# Searching crystals of space group P6/mmm for a target density of states near the Fermi level

Which of 8 crystals of space group P6/mmm has a density of states near the Fermi level of 0.55 states/eV per atom, within 0.01 states/eV per atom? We answer this one candidate at a time. Each calculation uses rSCAN in VASP.

From earlier calculations we have the following mean nearest-neighbour distances.

<table>
<tr><th>candidate</th><th>mean nearest-neighbour distance (Å)</th></tr>
<tr><td>FeSb</td><td>2.7100</td></tr>
<tr><td>VB2</td><td>1.9118</td></tr>
<tr><td>LiC6</td><td>1.5579</td></tr>
<tr><td>YC2</td><td>2.0980</td></tr>
<tr><td>NbB2</td><td>2.0062</td></tr>
<tr><td>FeSn</td><td>2.6699</td></tr>
<tr><td>TaB2</td><td>1.9997</td></tr>
<tr><td>LaPt5</td><td>2.7755</td></tr>
</table>

For crystals of space group P6/mmm, mean nearest-neighbour distances and densities of states near the Fermi level mostly rise together in earlier results. So a larger mean nearest-neighbour distance points to a higher density of states near the Fermi level. The choice follows this rule. We start with LaPt5. The result is 0.69 states/eV per atom. Too high. The next candidate needs a smaller mean nearest-neighbour distance. We take FeSn, at 2.6699 Å. The result is 0.48 states/eV per atom. The last two results define a straight line. It reaches the target at a mean nearest-neighbour distance of roughly 2.7051 Å. The nearest candidate left is FeSb, at 2.7100 Å, which gives 0.59 states/eV per atom. Final step: no candidate qualifies. The results so far call for a mean nearest-neighbour distance between 2.6699 Å and 2.7100 Å. The search rule points to the same range. None of the candidates not yet tried lies there. Of all three runs, the closest result was 0.59 states/eV per atom, for FeSb.